Step by step: choosing the biaxial strain in the (001) plane for a wanted volume per atom in Si2GeSnO8 (Pmmm)

Using PET-MAD-S 1.6 in UPET 0.3.1, we will search for the biaxial strain in the (001) plane at which the volume per atom of Si2GeSnO8 (Pmmm) comes to 9.628 Å³, allowing a deviation of 0.020 Å³. You cannot pick any value you like here. Runs are possible at 0, +1, +2 and +3 %, and at no other settings.

Our first try is at +3 %, and it gives 9.789 Å³.

So far the value is too high. Since stretching a crystal usually gives it more volume, the next setting should lie on the side this points to, so we try +2 %. It gives 9.625 Å³.

Since this lies within the tolerance, no further runs are needed.